# A set Young's modulus sought among crystals of three elements

Calculations with PBEsol in GPAW were run on 12 crystals of three elements, one at a time, to find one whose Young's modulus reached 307.19 GPa within 10.00 GPa.

The table below records the volume per atom of the candidates, taken from earlier calculations.

| candidate | structure | volume per atom (Å³) |
|---|---|---|
| InAuSn2 | P4/mmm | 23.5 |
| Al3Co2Ir | P4/mmm | 12.1 |
| PbSnS2 | R-3m | 24.6 |
| CsAlF4 | I-4m2 | 19.3 |
| Tl2IBr | P4/mmm | 38.3 |
| ZrNiGe | half-Heusler | 16.4 |
| LiGa2Au | Heusler | 15.7 |
| Al2GaSb3 | P3m1 | 28.9 |
| MgAgBi | half-Heusler | 24.3 |
| ZnCd2S3 | Imm2 | 22.7 |
| NbCoGe | half-Heusler | 15.0 |
| ZrTa3C4 | Pm-3m | 11.3 |

Guide for the choice: in earlier results for crystals of three elements, those with a larger volume per atom mostly had a lower Young's modulus. The first crystal calculated was ZnCd2S3, with a result of 60.06 GPa. The last result was below the target. Next was ZrTa3C4, chosen for its smaller volume per atom of 11.3 Å³, and it gave 549.61 GPa. From a straight line through the last two points, the target lay at a volume per atom of about 16.9 Å³. ZrNiGe, at 16.4 Å³, was the closest match left, and it gave 219.48 GPa. The last two results, joined by a straight line, placed the target near a volume per atom of 15.0 Å³. The nearest candidate left, NbCoGe at 15.0 Å³, was run next and gave 270.55 GPa. Too low, so a crystal with a smaller volume per atom was taken next: Al3Co2Ir (volume per atom 12.1 Å³). It gave 302.08 GPa. Its result lay within the tolerance, so this was the crystal looked for. The search ended after five runs.